Search among crystals that contain arsenic for a target minimum optical phonon frequency

The aim is to find, among 14 crystals that contain arsenic, one with a minimum optical phonon frequency of 134 cm⁻¹, within 3 cm⁻¹. Candidates are calculated one after the other with revPBE+D3(BJ) in CP2K.

The following table gives the mean atomic mass of each candidate, known before the search.

<table>
<tr><th>candidate</th><th>structure</th><th>mean atomic mass (u)</th></tr>
<tr><td>AlInBiAs</td><td>Pm</td><td>106.4</td></tr>
<tr><td>Al3As2P</td><td>Imm2</td><td>43.6</td></tr>
<tr><td>Al3In2As3P2</td><td>Imm2</td><td>59.7</td></tr>
<tr><td>BAs</td><td>wurtzite</td><td>42.9</td></tr>
<tr><td>As2Se3</td><td>C2/m</td><td>77.4</td></tr>
<tr><td>AlInAsP</td><td>P3m1</td><td>61.9</td></tr>
<tr><td>As2Te3</td><td>C2/m</td><td>106.5</td></tr>
<tr><td>SnPbAsP</td><td>R3m</td><td>108.0</td></tr>
<tr><td>As2S3</td><td>C2/m</td><td>49.2</td></tr>
<tr><td>AlInSbAs</td><td>Pm</td><td>84.6</td></tr>
<tr><td>As2Te2S</td><td>R3m</td><td>87.4</td></tr>
<tr><td>In2AsN</td><td>P-4m2</td><td>79.6</td></tr>
<tr><td>In2SbAs</td><td>P-4m2</td><td>106.6</td></tr>
<tr><td>SiPbAs2</td><td>R3m</td><td>96.3</td></tr>
</table>

The choice of the next candidate follows a trend from earlier results for crystals that contain arsenic: where the mean atomic mass is higher, the minimum optical phonon frequency is mostly lower.

1. The first candidate is As2Se3. Its minimum optical phonon frequency comes out as 62 cm⁻¹.
2. This is too low, so the next candidate has a lower mean atomic mass: Al3As2P, with 43.6 u. It gives 94 cm⁻¹.
3. The result falls short of the target. Next comes BAs, whose mean atomic mass is lower at 42.9 u. Result: 134 cm⁻¹.

The crystal meets the criterion, so no further candidate is needed. Total: three runs.